# Crystals of space group R-3m: looking for a given maximum zone-centre phonon frequency without LO shift

Our goal is a maximum zone-centre phonon frequency without LO shift of 619.5 cm⁻¹, within 20.0 cm⁻¹, among 13 crystals of space group R-3m. We run MACE-MPA-0 in MACE on one candidate at a time. Each candidate comes with a known mean atomic mass, listed below.

<table>
<tr><th>candidate</th><th>mean atomic mass (u)</th></tr>
<tr><td>Cr7Mo6</td><td>72.3</td></tr>
<tr><td>Cd3BiO8</td><td>56.2</td></tr>
<tr><td>Ta5CN4</td><td>97.3</td></tr>
<tr><td>CdPbSe2</td><td>119.4</td></tr>
<tr><td>CoAgAs4</td><td>77.7</td></tr>
<tr><td>Mg4CuO5</td><td>24.1</td></tr>
<tr><td>Pb2SeS</td><td>131.4</td></tr>
<tr><td>Cs5AuSb2</td><td>138.1</td></tr>
<tr><td>LuYCu6</td><td>80.6</td></tr>
<tr><td>VSnO2</td><td>50.4</td></tr>
<tr><td>NiPtSi4</td><td>61.0</td></tr>
<tr><td>TaNb2VN4</td><td>59.2</td></tr>
<tr><td>ZrCr4N5</td><td>36.9</td></tr>
</table>

The choice is guided by what earlier results show for crystals of space group R-3m: where the mean atomic mass is higher, the maximum zone-centre phonon frequency without LO shift is mostly lower. We start with Ta5CN4, which gives 584.0 cm⁻¹. Since the result is too low, the next candidate should have a lower mean atomic mass. We take CoAgAs4 (77.7 u) and get 176.7 cm⁻¹. The result for CoAgAs4 breaks the rule of thumb, a reminder that the mean atomic mass is not the only factor. The search continues. To bring the result up, we choose ZrCr4N5, whose mean atomic mass of 36.9 u is lower. Its result is 462.8 cm⁻¹. To bring the result up, we choose Mg4CuO5, whose mean atomic mass of 24.1 u is lower. Its result is 617.6 cm⁻¹. Its value is close enough to 619.5 cm⁻¹, which makes it the crystal we wanted. The search took four runs.